We look for a maximum atomic spin moment of 3.081 μB, within 0.100 μB, among 8 films with (11-20) faces. Each candidate gets its own PBE calculation in SIESTA. The table lists the mean nearest-neighbour distance of each candidate from earlier calculations.

```
candidate       crystal structure                    film  mean nearest-neighbour distance (Å)
CdNiSe2(11-20)                R3m                   4.1 Å                                2.389
FeNi(11-20)               WC type                   3.7 Å                                2.411
V2PSe(11-20)                    –   7 Å, P at the surface                                2.403
NiAg(11-20)               WC type                   6.8 Å                                2.502
VSe(11-20)                      –  7 Å, Se at the surface                                2.531
V2SeS(11-20)                    –   7 Å, S at the surface                                2.427
KCrS2(11-20)                 R-3m                   7.2 Å                                2.539
AlCoNi(11-20)                P3m1                   3.9 Å                                2.397
```

Earlier work on films with (11-20) faces links mean nearest-neighbour distance to maximum atomic spin moment. A larger mean nearest-neighbour distance mostly comes with a larger maximum atomic spin moment. The choice of candidates follows this. We start with CdNiSe2(11-20), which gives 0.607 μB. This is too low. The next candidate should have a larger mean nearest-neighbour distance. KCrS2(11-20), at 2.539 Å, gives 3.069 μB. This is within the tolerance. The search is complete.